Matching a target minimum direct gap within crystals that contain indium

Among 12 crystals that contain indium, I want one whose minimum direct gap is 0.416 eV, within 0.090 eV. I run PBEsol in the unnamed plane-wave code, one candidate after another.

The formation energy of every candidate is already known from earlier calculations. I list them here.

\begin{tabular}{lrr}
\hline
candidate & structure & formation energy (eV/atom) \\
\hline
In2Ag3BiO6 & C2/m & -0.97 \\
ScAlIn2O6 & R3 & -2.44 \\
Al2InSbP2 & P3m1 & -0.28 \\
YScIn2N4 & R-3m & -0.86 \\
LuYIn2O6 & Imm2 & -2.49 \\
Zn3GaInO6 & R3m & -1.62 \\
Ga3InO6 & Cm & -1.77 \\
Cs2InAgCl6 & Fm-3m & -1.45 \\
AlIn4As2P3 & R3m & -0.24 \\
ScAl2InO6 & P2\_1/c & -2.66 \\
InPSe2S2 & C2 & -0.31 \\
AlGaIn3N5 & Cm & -0.36 \\
\hline
\end{tabular}

For crystals that contain indium, I know from earlier results that the minimum direct gap is mostly smaller when the formation energy is higher. I pick candidates accordingly.

The first calculation, for YScIn2N4, gives 1.935 eV. That is above the target. Next is AlIn4As2P3, with a higher formation energy of -0.24 eV/atom. Result: 0.348 eV. So this is the one, and I stop here.